### Finding the pressure that gives Zn3HgS4 (Pm) the wanted mean nearest-neighbour distance

The goal is a mean nearest-neighbour distance of 2.3228 Å for Zn3HgS4 (Pm), within 0.0030 Å. We vary the pressure and calculate each setting with PBE+D3 in SIESTA. We pick the answer from 0, 1.5, 3, 4.5 and 6 GPa, because those are the only settings we can run.

Our first run uses 0 GPa and returns 2.3660 Å. The current value is too high. Physics tells us that pressure usually brings the atoms closer together. On that basis we pick 1.5 GPa next and get 2.3508 Å. A straight line through the last two runs reaches the target at about 4.3 GPa. The nearest available setting is 4.5 GPa, which gives 2.3239 Å. With this result inside the tolerance, the search is complete.